Target: a density of 9.23 g/cm³ for CoCu (NiAs type), within 0.01 g/cm³. Setting: biaxial strain in the (0001) plane. Method: PBEsol in GPAW 26.7.0. Runs can be done only at 0, +0.5, +1 and +1.5 %, and at no other settings.

Run one is at 0 % and comes out at 9.29 g/cm³. So far the result is too high, and stretching a crystal usually lowers its density. That points to +0.5 %, and the run there gives 9.22 g/cm³. Close enough to 9.23 g/cm³, so no further runs are needed. Interpolated between the runs, the precise target of 9.23 g/cm³ corresponds to about +0.429 %.